The biaxial strain in the (001) plane at which HfO2 (rutile) reaches a target maximum zone-centre phonon frequency without LO shift

Which biaxial strain in the (001) plane yields a maximum zone-centre phonon frequency without LO shift of 782.7 cm⁻¹ (within 2.0 cm⁻¹) for HfO2 (rutile)? We answer with PBEsol calculations in VASP 6.6.1. Runs are possible at -0.8, 0, +0.8 and +1.6 %, and at no other setting.

We begin with 0 %. The result is 798.7 cm⁻¹. The value is too high. A single run cannot show the direction, so a second run at -0.8 % follows and gives 813.4 cm⁻¹. The linear estimate from the last two runs points to about +0.87 %. We run at +0.8 %, the closest available setting, and obtain 783.9 cm⁻¹. With this run the target 782.7 cm⁻¹ is met within the tolerance. The search is complete after three runs.